# The biaxial strain in the (0001) plane at which Li2NbBiO6 (R-3) reaches the minimum direct gap I was after

Using r2SCAN in VASP 6.6.1, I looked for the biaxial strain in the (0001) plane at which the minimum direct gap of Li2NbBiO6 (R-3) equals 1.835 eV to within 0.005 eV. The geometries were relaxed beforehand, using PBE. Only the following settings could be computed: -1, -0.5, 0, +0.5 and +1 %.

I started at 0 % and got 1.808 eV. Too low, but a single run does not show which way the value moves. A second run at -1 % gives 1.859 eV. A straight line through the last two runs reaches the target at about -0.53 %. The nearest setting available is -0.5 %, and it gives 1.834 eV. This falls within the tolerance, and I stopped there.